Here we have 10 cadmium-doped crystals. We want one whose change in volume per atom is 2.9 %, give or take 0.1 %. The runs use PET-OMat-S in UPET, one candidate at a time.

Earlier calculations give the distance to the site's neighbours of each candidate. The table below lists them.

| candidate | crystal structure | defect | mean distance to neighbours (Å) |
|---|---|---|---|
| LaPd2As2 | I4/mmm | Cd-doped, cell of 25 atoms | 2.72 |
| La2ScAlO6 | R-3 | Cd-doped, cell of 40 atoms | 2.21 |
| Mg2ZnAg | Heusler | Cd-doped, cell of 32 atoms | 2.94 |
| Rb3AuO2 | R-3c | Cd-doped, cell of 24 atoms | 2.03 |
| Ga3InP4 | Amm2 | Cd-doped, cell of 32 atoms | 2.51 |
| AlGaO3 | R-3 | Cd-doped, cell of 40 atoms | 2.26 |
| LaYAl2O6 | R32 | Cd-doped, cell of 40 atoms | 2.20 |
| FeRuBi2O6 | R3 | Cd-doped, cell of 40 atoms | 2.31 |
| GaAlAs2 | R3m | Cd-doped, cell of 28 atoms | 2.63 |
| GaInO3 | P6_3/mmc | Cd-doped, cell of 30 atoms | 2.21 |

Earlier results for cadmium-doped crystals show a pattern. Those with a larger distance to the site's neighbours mostly have a smaller change in volume per atom. We use this to choose the next candidate. Our first choice is Cd-doped FeRuBi2O6. The calculated change in volume per atom is 1.2 %. The result is too low. A crystal with a smaller distance to the site's neighbours should help. We choose Cd-doped Rb3AuO2, at 2.03 Å, and get 3.3 %. This is too high. So we pick a crystal with a larger distance to the site's neighbours: Cd-doped LaYAl2O6, with 2.20 Å. It gives 5.1 %. The result for Cd-doped LaYAl2O6 moved away from the target, against the rule of thumb. So the distance to the site's neighbours is not all that counts. We continue the search. Since the value lies above the target, we take Cd-doped AlGaO3, whose distance to the site's neighbours is larger at 2.26 Å. Its result is 3.0 %. This crystal meets the target of 2.9 %. The search ends after four runs.